Finding a crystal with a given density among crystals that contain oxygen

The task is to find, among 13 crystals that contain oxygen, one whose density equals 8.18 g/cm³ within 0.10 g/cm³. Calculations with PET-OMat-S in UPET are done one candidate at a time. Below, the candidates appear with their known mean atomic mass.

```
candidate                  mean atomic mass (u)
Zn3P2O8 (C2/c)                             29.7
In2NiO4 (spinel)                           50.3
TiV2RuO6 (R3)                              34.7
BaHfFe2O6 (R32)                            52.4
Ta2O5 (Pmmn)                               63.1
LiTaO3 (cubic perovskite)                  47.2
Hf4SiGeSn2O16 (Pmmm)                       54.5
SrBiO3 (C2/m)                              68.9
ZnCu2O4 (I4_1/amd)                         36.6
AlBiO3 (R3m)                               56.8
AlInCu2O4 (P-6m2)                          41.6
HfNbO4 (P2_1)                              55.9
WMo3O12 (P1)                               41.5
```

Earlier results for crystals that contain oxygen show a pattern. Those with a higher mean atomic mass mostly have a higher density. This guides the choice of candidates.

1. The starting candidate is BaHfFe2O6. The value obtained is 6.97 g/cm³.
2. This is too low. The next candidate should have a higher mean atomic mass. We take AlBiO3, with a mean atomic mass of 56.8 u. It gives 8.20 g/cm³.

This is the crystal we were looking for.